**Adjusting biaxial strain in the (11-20) plane to reach a target density in GaAl3As4 (P-3m1)**

This section reports on a search for the biaxial strain in the (11-20) plane at which GaAl3As4 (P-3m1) attains a density of 5.102 g/cm³, with a tolerance of 0.008 g/cm³. All runs use PET-MAD-S 1.6 in UPET. Runs are possible at -3.6, -2.4, -1.2 and 0 % and at no other settings.

The initial run was made at 0 % and produced 5.049 g/cm³.

Because stretching a crystal usually lowers its density, a value that is too low indicates which side of the range to pursue. The run at -2.4 % was chosen on that basis and yields 5.157 g/cm³.

A linear estimate from the last two results places the target at about -1.2 %. The run was made at -1.2 %, the closest setting available, and yielded 5.104 g/cm³.

The result is within the tolerance, so no further runs are required.